Among 10 crystals of space group Pm-3m, which one has a density of 5.633 g/cm³ to within 0.400 g/cm³? I find out by calculating candidates one by one with LDA, in VASP. Each candidate's mean atomic mass is given below. These values are known before the search starts.

```
candidate  mean atomic mass (u)
Pd                        106.4
Hf3TaN4                    96.6
Li3HSe                     20.2
W                         183.8
Mg3SnO                     41.5
YB6                        22.0
Co                         58.9
Te                        127.6
As                         74.9
Mo                         96.0
```

In earlier results for crystals of space group Pm-3m, crystals with a higher mean atomic mass mostly had a higher density. I rely on this when picking the next candidate.

I start with Li3HSe and obtain 2.965 g/cm³. Too low. I therefore pick Mg3SnO, whose mean atomic mass is higher at 41.5 u, and obtain 4.406 g/cm³. The linear estimate through the last two points is a mean atomic mass of 59.6 u. The nearest candidate still open is Co, with 58.9 u. The result is 8.592 g/cm³. The search ends without a match. From the results so far and the rule that guided the search, the wanted crystal should have a mean atomic mass between 41.5 u and 58.9 u, but none of the untried candidates falls in that range. The closest result was that of Mg3SnO, at 4.406 g/cm³.